For TiNi3 (P6_3/mmc), the aim is a density of states near the Fermi level of 0.92 states/eV per atom, within 0.04 states/eV per atom. The question is what thickness of a film with (0001) faces gets there, and PBEsol calculations in VASP 6.6.1 answer it. Here the choice is restricted: a run can be set up at 6.2, 10.3, 14.4 and 18.5 Å, but nowhere else.

A first calculation is made at 14.4 Å. It returns 0.61 states/eV per atom. Too low, then. To learn which way the value moves, a second calculation at 18.5 Å follows, and it yields 0.41 states/eV per atom.

The last step went the wrong way, so the next run is on the other side, at 10.3 Å. It gives 0.92 states/eV per atom. With that, the target of 0.92 states/eV per atom is met within the tolerance after three runs.